**Search over biaxial strain in the (001) plane for a target mean nearest-neighbour distance in Cs2RbAsBr6 (Fm-3m)**

Our aim was to locate the biaxial strain in the (001) plane at which Cs2RbAsBr6 (Fm-3m) has a mean nearest-neighbour distance of 2.980 Å, allowing a deviation of 0.001 Å, and we did this through a series of PBEsol calculations in VASP. Our runs are restricted to 0, +0.5, +1 and +1.5 %, which means any answer must come from among these points.

The search opened with a run at 0 %, which gave 2.976 Å. The value obtained so far was too low, and since stretching a crystal usually moves its atoms apart, the search moved to +0.5 %, which gave 2.980 Å. That is close enough to the target of 2.980 Å, and no further runs were needed.